Strain along [1-100] under uniaxial stress and the maximum zone-centre phonon frequency without LO shift of Sc2GaInO6 (R3)

At which strain along [1-100] under uniaxial stress does Sc2GaInO6 (R3) reach a maximum zone-centre phonon frequency without LO shift of 623.80 cm⁻¹, to within 0.80 cm⁻¹? This is settled by PBEsol calculations run in the unnamed plane-wave code. Runs can be done at -1.5, 0, +1.5 and +3 % only.

First run at 0 %: 634.05 cm⁻¹. That is too high, and one run does not show which way to move, so a second run goes at +1.5 %. It gives 628.70 cm⁻¹. Drawing a straight line through the two latest results puts the target at about +2.9 %, so +3 % is used as the nearest available setting. Result: 624.15 cm⁻¹. Close enough to 623.80 cm⁻¹. Done after three runs.